We searched for the pressure that brings the lattice parameter c of Ta2NbVC3 (R3m) to 28.94 Å within 0.04 Å, calculating each setting with MACE-MPA-0 in MACE 0.3.16. The available runs are restricted to 0, 5, 10 and 15 GPa, and intermediate settings were not computed.

We started at 0 GPa, which gives 29.21 Å. Given that pressure usually shortens the lattice parameters, a value that is too high points toward 10 GPa, and the run there gave 28.70 Å.

By a linear estimate from the last two results the target lies near 5.3 GPa, so the next run was at 5 GPa, the closest available, giving 28.93 Å. The target, 28.94 Å, is thus reached within the tolerance after three runs, and the search ends.

For reference, the runs just described are summarised below in the order in which they were performed.

| pressure (GPa) | c (Å) |
|---|---|
| 0 | 29.21 |
| 10 | 28.70 |
| 5 | 28.93 |